Biaxial strain in the (010) plane as a means of setting the volume per atom of SrGa2Se4 (Cccm)

For SrGa2Se4 (Cccm), we seek the biaxial strain in the (010) plane that brings the volume per atom to 26.772 Å³, allowing a deviation of 0.070 Å³. The values come from VASP 6.6.1 calculations with r2SCAN. Calculations are available at -1.2, 0, +1.2 and +2.4 % and at no other settings.

The search opens with a run at +2.4 %, which gives 28.176 Å³.

The value so far is too high. Since stretching a crystal usually gives it more volume, the next setting is 0 %, which gives 27.215 Å³.

According to a straight line through the two most recent results, the target lies at about -1.1 %. Since the nearest setting available is -1.2 %, the next run is made there and gives 26.802 Å³.

Here the result agrees with the target of 26.772 Å³ to within the tolerance, and the search closes after three runs.